### Thickness of a film with (110) faces and the surface energy of Sr2ZnAsP (Cmc2_1)

For Sr2ZnAsP (Cmc2_1), the question was at which thickness of a film with (110) faces its surface energy would equal 0.849 J/m², within 0.010 J/m². It was answered with HSE06 calculations run in the unnamed plane-wave code. The settings open to the runs were limited to 4.1, 8.2, 12.2 and 16.3 Å.

The first run, at 4.1 Å, gave 0.662 J/m². The value from the first run, made at the edge of the available settings, was too low. This left settings on one side only. 8.2 Å came next and gave 0.845 J/m². The result matched the target of 0.849 J/m² within the tolerance, and no further runs were made.